Which pressure gives AlH3 (R-3c) a transverse speed of sound of 5.67 km/s, within 0.01 km/s? We find out by calculation with LDA in VASP 6.6.1. Runs are available only at 0, 1.5, 3, 4.5 and 6 GPa.

The starting point is 0 GPa. There the value is 5.59 km/s. The first run used an extreme setting. Its value is too low. Only settings on one side remain. The next run uses 3 GPa. It gives 5.75 km/s. The last two runs define a straight line. That line hits the target at roughly 1.5 GPa. The run at 1.5 GPa, the nearest setting, gives 5.67 km/s. That result is close enough to the target of 5.67 km/s. The search stops here.

All runs so far are collected below in the order in which they were carried out.

| pressure (GPa) | transverse speed of sound (km/s) |
|---|---|
| 0 | 5.59 |
| 3 | 5.75 |
| 1.5 | 5.67 |